## A crystal with the wanted density among crystals that contain tellurium

Goal: find which of 14 crystals that contain tellurium has a density of 5.78 g/cm³, within 0.10 g/cm³. We calculate the density one candidate at a time with PET-OMat-S in UPET.

We already have the mean atomic mass of each candidate, listed here:

```
candidate     structure  mean atomic mass (u)
Hg5Te2S3          I-4m2                 135.4
IrTe2         CdI2 type                 149.1
ZnSnTeSe             Pm                  97.7
Mg2Cd2Te2SeS       Pmm2                  80.0
Cd3SnTe2S2       P4/mmm                  96.9
ScSnSbTe4          F222                 113.7
Mg3CdTe4          P-43m                  87.0
ZnPb2TeSe2         Immm                 127.6
GeSb2Te4          I-4m2                 118.1
Ge2BiSbTe5           Cm                 123.8
Zn2TeS              R3m                  72.6
WSnTe8             P422                 132.3
Ti3Te4             C2/m                  93.4
ZnCd7Te4S4          R3m                  93.2
```

Earlier results for crystals that contain tellurium show that those with a higher mean atomic mass mostly have a higher density. This guides the choice of candidates.

We start with ZnCd7Te4S4 and get 5.12 g/cm³.

We need a higher value and turn to ZnSnTeSe, with a higher mean atomic mass of 97.7 u. It returns 5.21 g/cm³.

The result lies below the target. Next is ScSnSbTe4, whose mean atomic mass is higher (113.7 u), and it yields 5.76 g/cm³.

The result meets the target of 5.78 g/cm³, so this crystal is the answer.